Here the task is to find which biaxial strain in the (001) plane gives Al2CdTe4 (I-4) a mean nearest-neighbour distance of 2.6490 Å, within 0.0009 Å, and LDA calculations in CP2K do the work. We're limited here, because the only settings available for a run are -3, -1.5, 0, +1.5 and +3 %.

Our opening run at 0 % yields 2.6406 Å. What we have so far is too low. Physics helps here: stretching a crystal usually moves its atoms apart. Following that, the next setting is +1.5 %, and it gives 2.6467 Å. The step was in the right direction but too small. At +3 %, further on, we get 2.6512 Å. So +1.5 % and +3 % sit next to each other in the list of settings, and the target, 2.6490 Å, falls between their results, yet neither is close enough. The best we can do is +3 %, which gives 2.6512 Å. Drawing a straight line between the two results, the target would be reached at about +2.3 %.